For MgZnO2 (P3m1), the aim is a volume per atom of 11.498 Å³, within 0.030 Å³. The question is what biaxial strain in the (0001) plane gets there, and AM05 calculations in SIESTA answer it. Runs are possible at -3.6, -2.4, -1.2 and 0 %, and at no other settings.

The first run, at 0 %, gives 12.042 Å³. It is well established that stretching a crystal usually gives it more volume. Given that the current value is too high, -2.4 % is the natural next choice, and it yields 11.673 Å³.

Going by a straight line through the last two runs, the target should be near -3.5 %. The nearest setting, -3.6 %, produces 11.484 Å³. This lands close enough to the target of 11.498 Å³, and the search stops there.